I ran GFN1-xTB in tblite 0.8.0 to find the biaxial strain in the (11-20) plane at which Al2GaAs3 (P3m1) reaches a density of 4.386 g/cm³. The tolerance was 0.010 g/cm³. At the moment the only settings I can compute are -2, -1, 0, +1 and +2 %.

Starting at -1 %, I got 4.354 g/cm³. Right now the value is too low. Since stretching a crystal usually lowers its density, I moved to -2 %. The value there is 4.404 g/cm³. Between the neighbouring settings -2 % and -1 %, the result passes through 4.386 g/cm³. Neither of them lands within the tolerance, though. -2 % comes closest, with 4.404 g/cm³. If the result changed linearly between them, the target would sit at roughly -1.6 %.